Calculations with r2SCAN in VASP are used to find the pressure that brings the volume per atom of Zr2HfO6 (I4/mmm) to 10.72 Å³ within 0.01 Å³. Calculations are available only at the following settings: 0, 1.5, 3, 4.5 and 6 GPa.

At 1.5 GPa, the initial run gives 10.81 Å³.

With the result too high, the next setting is chosen on the side indicated by physics: pressure lowers the volume per atom. The run at 4.5 GPa returns 10.70 Å³.

The results at 1.5 GPa and 4.5 GPa lie on either side of the target. A run at 3 GPa, between them, gives 10.76 Å³.

Although the results for 3 GPa and 4.5 GPa enclose the target of 10.72 Å³, neither lies within the tolerance, and no setting between them is available. The closest result is 10.70 Å³, obtained with 4.5 GPa. A linear estimate puts the required setting at about 4.0 GPa.